### The pressure at which TiVO4 (I-4m2) reaches a target lattice parameter a

We searched for the pressure at which the lattice parameter a of TiVO4 (I-4m2) equals 3.7514 Å to within 0.0010 Å. All runs used PBE as implemented in CP2K. Calculations are available only at 0, 4, 8, 12 and 16 GPa.

The first run, at 0 GPa, gave 3.7675 Å.

So far the result is too high. It is known that pressure usually shortens the lattice parameters. The search therefore moves to 8 GPa. There the value is 3.7519 Å.

This meets the tolerance. In total, the search required two runs.